### Strain along [111] under uniaxial stress needed for a chosen density in Mg3ZnO4 (Pm-3m)

Target: a density of 4.329 g/cm³ for Mg3ZnO4 (Pm-3m), within 0.006 g/cm³. I vary the strain along [111] under uniaxial stress and calculate with PET-OMat-S, using UPET. My choice is limited to -4.5, -3, -1.5 and 0 %.

Starting point 0 %. Result: 4.290 g/cm³. I need to correct a value that is too low. Given that stretching a crystal usually lowers its density, the setting to try is -3 %. It yields 4.369 g/cm³.

The last two points, joined by a straight line, put the target near -1.5 %. Closest available: -1.5 %. It gives 4.331 g/cm³. This is close enough to 4.329 g/cm³. The search ends after three runs.